Among 8 crystals that contain bismuth, which one reaches a band gap of 0.4 eV, within 0.1 eV? We calculate the band gap with PBEsol in GPAW, candidate by candidate. The atomic positions and cells had already been relaxed with PBE.

The table gives the known mean atomic mass of each candidate:

```
candidate    structure  mean atomic mass (u)
Al3BiAs2O12         C2                 35.10
KCuBi2O6           R32                 61.66
NaBiS2            R-3m                 74.02
BaNb2Bi2O11       R-3m                 57.32
SrMg2Bi2         P-3m1                110.84
CaBiI             Fmmm                125.32
PdPt3Bi8           R-3                196.96
SrCaMn2Bi4        P4mm                134.19
```

Earlier results on crystals that contain bismuth help here. Where the mean atomic mass is higher, the band gap is mostly smaller. The next candidate is chosen on this basis. We start with Al3BiAs2O12. The result is 1.8 eV. We are above the target. We pick a crystal with a higher mean atomic mass. That is SrCaMn2Bi4, with 134.19 u, and it gives 0.0 eV. Drawing a straight line through the last two results gives about 112.17 u for the mean atomic mass. Of those left, SrMg2Bi2 (110.84 u) is nearest: 0.4 eV. This is the crystal we were looking for. Its result matches the target, 0.4 eV.